**Finding a crystal with a given work function among films with (010) faces that contain silicon**

The task: find one of 11 films with (010) faces that contain silicon whose work function is 4.0 eV, within 0.1 eV. We calculate candidates one by one with PBEsol in CP2K 2026.2. Earlier work gives us the mean nearest-neighbour distance for all candidates. The table collects them.

| candidate | crystal structure | film | mean nearest-neighbour distance (Å) |
|---|---|---|---|
| SiC3N4(010) | – | 11 Å, Si at the surface | 1.4594 |
| HfTiSi2(010) | – | 8 Å, Hf at the surface | 2.6234 |
| Si3Ge4Sn2C(010) | Imm2 | 4.0 Å | 2.4432 |
| NiPtSi2(010) | Pmc2_1 | 17.3 Å | 2.3198 |
| Ru2SiGe(010) | Pmn2_1 | 11.7 Å | 2.4524 |
| TiPtSi2(010) | Pmn2_1 | 5.5 Å | 2.4952 |
| TiTaSi2(010) | – | 8 Å, Ta at the surface | 2.6180 |
| NiPdSi2(010) | Pmc2_1 | 11.7 Å | 2.3327 |
| PdPtSi2(010) | P2_1/m | 5.3 Å | 2.3903 |
| TiNbSi2(010) | – | 8 Å, Nb at the surface | 2.6178 |
| TiSi(010) | – | 8 Å, Ti at the surface | 2.6170 |

The choice follows a trend from earlier results for films with (010) faces that contain silicon: a larger mean nearest-neighbour distance mostly comes with a smaller work function.

The first candidate is SiC3N4(010). Its work function comes out as 5.4 eV.

This is too high. So we pick a crystal with a larger mean nearest-neighbour distance: NiPdSi2(010), with 2.3327 Å. It gives 4.3 eV.

The last two results give a linear estimate: a mean nearest-neighbour distance of about 2.5709 Å. We take TiSi(010), at 2.6170 Å, as the nearest remaining candidate. It gives 3.7 eV.

A straight line through the last two results puts the target at a mean nearest-neighbour distance of about 2.4748 Å. TiPtSi2(010) comes nearest among those left, with 2.4952 Å. It gives 4.0 eV.

This crystal fits the target of 4.0 eV. We end the search here.